Calculations with MACE-MPA-0 in MACE were run to find the biaxial strain in the (001) plane that brings the volume per atom of TiSi2O6 (C222) to 15.753 Å³, within 0.020 Å³. Only the following settings are available for the runs: -1.5, -0.75, 0, +0.75 and +1.5 %.

The first run, at +0.75 %, gives 16.008 Å³. It is known that stretching a crystal usually gives it more volume. As the current value is too high, the next setting is 0 %, and it gives 15.930 Å³. From a linear estimate through the last two runs, the target lies at about -1.70 %. The closest setting, -1.5 %, gives 15.760 Å³. This lies within the tolerance, and the search ends here.